**Minimum direct gap among crystals of space group C2/m**

Problem: which of 9 crystals of space group C2/m has a minimum direct gap of 0.988 eV, to within 0.100 eV? We calculate the minimum direct gap with PBEsol in SIESTA 5.4.2, one candidate at a time. Before the calculations, all structures were relaxed with a different method, HSE06. Below is the mean atomic mass of each candidate, known before the search starts.

```
candidate  mean atomic mass (u)
Mg6Se5S                   47.73
Sc2Ge2O7                  31.56
AlWO4                     45.80
HfCu2Se3                  90.42
TaCd2N3                   74.63
Ba2LaTaO6                 69.05
CdPb4Te5                 157.92
Ta2O5                     63.13
Sc5GaN6                   31.55
```

Earlier results for crystals of space group C2/m show that those with a higher mean atomic mass mostly have a smaller minimum direct gap. We use this to decide which candidate to try next. We start with Ta2O5 and obtain 3.278 eV. The value exceeds the target. Next is CdPb4Te5, with a higher mean atomic mass, namely 157.92 u. The calculation gives 0.983 eV. The search ends here, since this is the crystal we wanted.